We want to find the biaxial strain in the (001) plane that brings the density of Hg2SeS (Cm) to 7.87 g/cm³, give or take 0.01 g/cm³, using PBEsol in GPAW 26.7.0. Runs can be done at -1.2, 0, +1.2 and +2.4 %, but not at any setting in between or beyond.

At 0 %, the first result is 7.80 g/cm³. So far the value is too low. Since stretching a crystal usually lowers its density, the next setting to try is -1.2 %, which gives 7.87 g/cm³. This lies within the tolerance, and we stop here after two runs.